Target: a density of 3.464 g/cm³ within 0.200 g/cm³, among 12 crystals that contain bismuth. Each candidate was calculated individually with rev-vdW-DF2 using CP2K.

The following table lists the known mean atomic mass of each candidate.

```
candidate   structure  mean atomic mass (u)
GaPt2Bi          Pmmn                 167.2
PbBi4Te7        P-3m1                 161.4
Ge2BiAsTe5       P3m1                 118.6
Ca2Bi2Se5       P-3m1                  99.2
CuAuSnBi         P3m1                 147.1
Ge2BiSbTe5         Cm                 123.8
Bi4Se4I3Br         Pm                 134.4
Ba2TaBiO6        C2/m                  76.1
K2CuBiCl6       Fm-3m                  56.3
BiSbTe2Se        Imm2                 133.0
TaBiP2Cl2       P-6m2                  87.1
NbBiTe4        P2_1/m                 135.4
```

For crystals that contain bismuth, earlier results indicate that the density tends to be higher when the mean atomic mass is higher. This was used to select the next candidate.

For TaBiP2Cl2, the first candidate, the calculated density is 6.836 g/cm³. Too high. Moving to a lower mean atomic mass, the next candidate is K2CuBiCl6 (56.3 u), which yields 3.328 g/cm³. This crystal is the one sought, and the search ends after two runs.